This section concerns the strain along [11-20] under uniaxial stress needed for the minimum direct gap of W2Te3Se (P3m1) to reach 1.89 eV, within a tolerance of 0.01 eV. I ran PBE0 calculations in VASP 6.6.1 at successive settings. The crystal structures were relaxed beforehand with rev-vdW-DF2. Calculations can be carried out only at the following settings: -2.4, -1.2, 0, +1.2 and +2.4 %.

I began at -2.4 % and obtained 2.14 eV.
Starting from an extreme setting gave a value that was too high. With every remaining setting on one side, 0 % was tried next, and the result was 2.01 eV.
The last two runs, joined by a straight line, point to about +2.2 %. At +2.4 %, the closest available setting, I obtained 1.89 eV.
This lies within the tolerance around the target of 1.89 eV, so I ended the search after three runs.